For BiSbTe2Se (R3m), the share of Se replaced by S that gives a volume per atom of 30.681 Å³, within 0.050 Å³, is sought with MACE-MPA-0+D3(BJ) calculations in MACE. Available settings for runs: 0, 33.3, 66.7 and 100 %, and none in between.

A first calculation at 0 % yields 31.003 Å³.

The first run used the extreme setting and gave a value that is too high, so only settings on one side remain. The next is 33.3 %, which gives 30.696 Å³. The run at 33.3 % lands within tolerance: 30.696 Å³. Total: two runs.